Calculations with SevenNet, using SevenNet-l3i5, are performed candidate by candidate in order to find which of 11 films that contain gallium has a surface energy of 1.11 J/m², within 0.03 J/m².

For each candidate the mean nearest-neighbour distance has been computed before, and the results are set out here.

```
candidate,crystal structure,film,mean nearest-neighbour distance (Å)
AlGa2As3(010),Imm2,6.0 Å,2.4663
Li4Mg2GaAu(11-20),R3m,11.5 Å,2.7338
Ga4SbAs3(010),Cm,6.1 Å,2.4712
GaCuSe2(110),I-42d,8.0 Å,2.3904
GaInO3(0001),R-3,4.7 Å,2.0189
GaInN2(010),Cm,6.8 Å,1.9609
AlGa2As2P(11-20),P3m1,6.0 Å,2.4068
Ga2In3As5(100),Imm2,6.3 Å,2.5488
AlGa2N3(11-20),P3m1,6.4 Å,1.8710
Al2Ga3As5(100),I-4m2,6.0 Å,2.4604
GaAlSb2(010),Pmc2_1,15.0 Å,2.6586
```

The choice is guided by earlier results for films that contain gallium, in which the surface energy is mostly lower where the mean nearest-neighbour distance is larger.

We begin with AlGa2As2P(11-20), which gives 0.68 J/m². The next candidate, GaInO3(0001), has a smaller mean nearest-neighbour distance, namely 2.0189 Å, since the last result was too low. Its value is 1.10 J/m². After two runs, GaInO3(0001) is found to meet the target of 1.11 J/m², with 1.10 J/m².